A search for a given ionisation energy among sheets that contain indium

Which of 10 sheets that contain indium has an ionisation energy of 5.28 eV, within 0.04 eV? The ionisation energy is calculated with r2SCAN+D3(BJ) in the unnamed plane-wave code, one candidate at a time.

The table below lists the mean nearest-neighbour distance of every candidate, taken from earlier calculations.

\begin{tabular}{lrr}
\hline
candidate & form & mean nearest-neighbour distance (Å) \\
\hline
InTe & 2 layers & 2.8135 \\
Ga3InSe4 & 2 layers & 2.4731 \\
GaIn2Se3 & single layer & 2.5122 \\
In6Se5S & single layer & 2.6133 \\
InGeTe3 & single layer & 2.6292 \\
InSbS & 4 layers & 2.6243 \\
In2Se3 & single layer & 2.5945 \\
InS & 4 layers & 2.5204 \\
In2Bi2Sb2Te9 & 2 layers & 2.9750 \\
In2SeS & 2 layers & 2.5827 \\
\hline
\end{tabular}

In earlier results for sheets that contain indium, crystals with a larger mean nearest-neighbour distance mostly show a lower ionisation energy. That is the rule used here to select candidates.

Starting with In2Bi2Sb2Te9, the result is 5.20 eV.

That is too low, so the next candidate should have a smaller mean nearest-neighbour distance: InTe, with 2.8135 Å. It gives 5.30 eV.

That is within the tolerance, so this crystal is the answer, found after two runs.